# A crystal with a wanted elastic constant C12 among crystals of the Cu3Au type that contain zirconium

Using VASP 6.6.1 and PBEsol, the elastic constant C12 of 11 crystals of the Cu3Au type that contain zirconium is calculated candidate by candidate until one reaches 64.23 GPa within 5.00 GPa. The formation energy of each candidate is known from earlier calculations and is listed in the table below.

| candidate | formation energy (eV/atom) |
|---|---|
| ZrRh3 | -0.6978 |
| ZrIr3 | -0.7497 |
| ZrCo3 | -0.1714 |
| ZrCd3 | -0.1393 |
| ZrNi3 | -0.4539 |
| MgZr3 | 0.0178 |
| ZrAl3 | -0.4835 |
| Zr3Ga | -0.3766 |
| ZrHg3 | -0.1972 |
| ZrZn3 | -0.2651 |
| ZrPt3 | -1.0575 |

Among crystals of the Cu3Au type that contain zirconium, earlier results show that the elastic constant C12 is mostly lower where the formation energy is higher. This rule guides the search.

A first calculation on ZrHg3 returns 91.81 GPa. Too high, then. Next is MgZr3, whose formation energy of 0.0178 eV/atom is higher, and it yields 64.40 GPa. Here we have found the crystal in question, and no further run is needed.